This search aims to find which of 8 crystals of space group P4/mmm reaches a Debye temperature of 303 K, to within 8 K. The calculations use SevenNet-0 in SevenNet, one crystal after another.

What earlier calculations tell us about the volume per atom of the candidates is summarised in this table.

```
candidate,volume per atom (Å³)
NbAlRu2,14.80
ZrVN2,10.82
NbAlPb2O6,12.68
Ba2NbInO6,15.01
LuScAl2O6,9.86
NaAgO,16.26
MgZnSe2,20.31
Ag6AuPd,17.72
```

For crystals of space group P4/mmm, previous calculations show that those with a larger volume per atom usually have a lower Debye temperature, and the search makes use of this trend.

1. The first candidate is LuScAl2O6, and its Debye temperature comes out at 634 K.
2. Being too high, the result points towards a larger volume per atom, so Ag6AuPd is tried next. Its volume per atom is 17.72 Å³, and it yields 164 K.
3. A linear estimate places the target at a volume per atom of around 15.40 Å³, so the next candidate is Ba2NbInO6, whose volume per atom is 15.01 Å³. It gives 447 K.
4. Drawing a straight line through the two latest results suggests a volume per atom of roughly 16.39 Å³. The nearest remaining candidate is NaAgO, at 16.26 Å³, which yields 301 K.

This result is close enough to the target of 303 K, which makes this crystal the one sought.